Solution: tuning the lattice parameter a of Zr2SiC (Pmmn) through the pressure

I want the pressure at which Zr2SiC (Pmmn) has a lattice parameter a of 3.316 Å, to within 0.002 Å. To find it, I run r2SCAN calculations in VASP 6.6.1. I can only carry out calculations at 0, 1.5, 3 and 4.5 GPa and at no other setting.

A first run at 0 GPa yields 3.328 Å. So far the value is too high. From physics, pressure usually shortens the lattice parameters. I therefore continue with 1.5 GPa, and the result is 3.319 Å. That moved toward the target but fell short. I continue to 3 GPa and get 3.310 Å. The results for 1.5 GPa and 3 GPa lie on either side of the target of 3.316 Å, and there is no setting between them. Neither is within the tolerance. The closer one is 1.5 GPa, with 3.319 Å. By linear interpolation the target corresponds to about 2.0 GPa.